This search looks for the biaxial strain in the (0001) plane at which HgPbTe2 (R3m) reaches a band gap of 0.423 eV, within 0.020 eV. I ran the calculations with GLLB-SC in GPAW. All structures used here had first been relaxed with r2SCAN+D3(BJ). Calculations can be carried out at 0, +1.2, +2.4 and +3.6 % and at no other setting.

The first run, at 0 %, gave 0.880 eV. Because the first result was too high at the extreme setting, only one side of the range is left to search. I took +2.4 % next and obtained 0.566 eV.

The linear estimate from the two latest runs is +3.5 %. Taking the nearest setting, +3.6 %, I obtained 0.422 eV. The result lies within the tolerance of the target, so no further runs are needed.